Problem: find a crystal among 12 crystals of four elements with a minimum direct gap of 4.870 eV, within 0.100 eV. Method: calculate the minimum direct gap with r2SCAN+rVV10 in VASP, candidate by candidate. Below, each candidate is listed with its mean atomic mass, which is known beforehand.

| candidate | mean atomic mass (u) |
|---|---|
| Pb4Bi4Te5Se5 (Pm) | 149.9 |
| GaBiTeSe2 (R3m) | 112.8 |
| SrSc2B2O7 (R32) | 25.9 |
| SiPbTeC (R3m) | 93.7 |
| AlB2PN2 (I-4m2) | 17.9 |
| SnPb2Se2S (Immm) | 120.5 |
| NaLiTa2O6 (Amm2) | 48.8 |
| SrTi2PbO6 (P4/mmm) | 48.7 |
| CdHgSeS (Pmm2) | 106.0 |
| WMoSe3S (P3m1) | 91.5 |
| AlB2SbN2 (Cm) | 33.1 |
| ScPbPBr2 (P-6m2) | 88.6 |

Among crystals of four elements, a higher mean atomic mass mostly goes with a smaller minimum direct gap, according to earlier results. We use this to choose the next candidate. The first candidate is NaLiTa2O6, with a minimum direct gap of 3.379 eV. To bring the value up, we pick a crystal whose mean atomic mass is lower: SrSc2B2O7, at 25.9 u. The result is 4.822 eV. Since this result lies within the tolerance, this crystal is the one sought.